Among 12 crystals of space group P6_3/mmc, is there one whose effective electron mass comes to 0.314 mₑ, within 0.010 mₑ? The effective electron mass of each candidate is worked out in turn, using PBE in Quantum ESPRESSO.

Earlier calculations already give the band gap of each candidate, as the table below shows.

| candidate | band gap (eV) |
|---|---|
| Zn2Al2O5 | 2.03 |
| LiS | 0.99 |
| Na2S | 1.69 |
| Zn2In2O5 | 0.74 |
| CaClF | 5.55 |
| NaS | 1.21 |
| Na3Sb | 0.40 |
| AlAuS2 | 1.66 |
| Zn2Ga2O5 | 1.05 |
| Li3Bi | 0.42 |
| AlAuSe2 | 0.88 |
| Cs3ClO | 1.82 |

Looking at earlier results for crystals of space group P6_3/mmc, a larger band gap generally comes with a larger effective electron mass. This trend, limited to crystals of space group P6_3/mmc, shapes the search. The first candidate is Cs3ClO, with an effective electron mass of 0.398 mₑ. Since the value is above the target, a crystal with a smaller band gap comes next. Zn2Ga2O5, whose band gap is 1.05 eV, yields 0.183 mₑ. Joining the last two results with a straight line gives a band gap of about 1.52 eV for the target, and among the remaining crystals AlAuS2 (1.66 eV) lies nearest. Its result is 0.307 mₑ. This is the crystal being sought, so the search ends here.